The target is a mean nearest-neighbour distance of 2.5318 Å for HfSnO4 (P-42_1m), with a tolerance of 0.0200 Å. The share of O replaced by S is varied, and each setting is calculated with SevenNet-l3i5 in SevenNet 0.13.0. Only the values 0, 25, 62.5, 75 and 100 % can be sampled in the calculations.

A first run at 0 % yields 2.0894 Å.
Run one used the outermost setting, and the value came out too low. The remaining settings are all on one side. The search moved to 25 %. This run gave 2.1310 Å.
The step went the right way. Going further, to 62.5 %, gives 2.2178 Å.
The last change helped but fell short. At 100 %, further along, the result is 2.5179 Å.
This meets the target of 2.5318 Å within the tolerance. The search ends.